The pressure is varied until the maximum zone-centre phonon frequency without LO shift of Sb2Te3 (R-3m) lies within 0.50 cm⁻¹ of 178.30 cm⁻¹. The maximum zone-centre phonon frequency without LO shift is obtained with r2SCAN+rVV10 in VASP. Only the settings 0, 1.5, 3 and 6 GPa are available for calculation.

A first calculation at 0 GPa gives 173.25 cm⁻¹. At the starting setting, which lies at one end of the range, the value came out too low. All remaining candidates lie on one side of this setting. Of these, 1.5 GPa was run next. Its result is 176.18 cm⁻¹.

A linear estimate gives about 2.6 GPa. The nearest setting that can be used is 3 GPa. It gives 178.56 cm⁻¹. The target is met within the tolerance. The search ends with this run.